The problem is to find which of 14 crystals of three elements has a volume per atom of 18.23 Å³, within 0.90 Å³. The volume per atom is calculated with PBE in VASP, for one candidate at a time.

The table below gives the mean atomic mass of every candidate, which is known beforehand.

| candidate | mean atomic mass (u) |
|---|---|
| CsBe3Ag (Pm-3m) | 53.56 |
| MgCd5Te6 (P1) | 112.66 |
| TiSnS4 (F-43m) | 49.14 |
| Li4TmGe (P1) | 44.89 |
| BeCdRe (P4/nmm) | 102.54 |
| NbAl2N3 (Cmmm) | 31.48 |
| GaB2As3 (P4mm) | 52.68 |
| MgReP3 (P4/mmm) | 60.69 |
| BaCaBr4 (F-43m) | 82.84 |
| LuBeSi4 (P6/mmm) | 49.39 |
| Sr2BiC3 (P6/mmm) | 70.04 |
| ZnSi2N (P-3m1) | 33.89 |
| PtSi4Ge (P6/mmm) | 63.34 |
| In3Sb2As (Cmm2) | 110.48 |

Earlier results for crystals of three elements show that those with a higher mean atomic mass mostly have a larger volume per atom as well. This guides the choice of the next candidate. The search starts at BaCaBr4, whose calculated volume per atom is 34.04 Å³. Too high a value calls for a lower mean atomic mass. The next candidate is NbAl2N3, at 31.48 u, and it yields 11.37 Å³. From a linear estimate based on the last two results, the target should lie at a mean atomic mass of about 47.02 u. The nearest candidate left is TiSnS4 (49.14 u), which gives 18.03 Å³. This crystal is therefore the one sought, and the search ends here.